Our aim is a mean nearest-neighbour distance of 3.15 Å for Sn3PbTe4 (Pm-3m), within 0.01 Å. The setting to vary is the pressure, and each run is an SCAN calculation in VASP 6.6.1. Runs can be done at 0, 1.5, 3 and 6 GPa, but not at any setting in between or beyond.

A first calculation at 3 GPa yields 3.12 Å. The value we have is too low, and we know that pressure usually brings the atoms closer together. That points us to 1.5 GPa. This run gives 3.15 Å. This result is close enough, so no further runs are needed.